# Finding the thickness of a film with (11-20) faces at which Al3GaAs3P (R3m) reaches a target ionisation energy

The question for Al3GaAs3P (R3m) is this: at which thickness of a film with (11-20) faces does its ionisation energy come to 5.28 eV, within 0.02 eV? Calculations with PBE in Quantum ESPRESSO 7.5 will tell us. The calculations, however, can be carried out only at 4, 6, 8 and 10 Å, so any answer has to come from among these settings.

Our first run is made at 4 Å and returns 5.61 eV.
The first run was made at one end of the range of settings, and its value came out too high. Only settings on one side of it are left to try, so we turn next to 8 Å, which gives 5.35 eV.
That step moved the right way yet fell short, so the next run is at 10 Å, further along, and it yields 5.29 eV.
This meets the target of 5.28 eV within the tolerance, which brings the search to an end.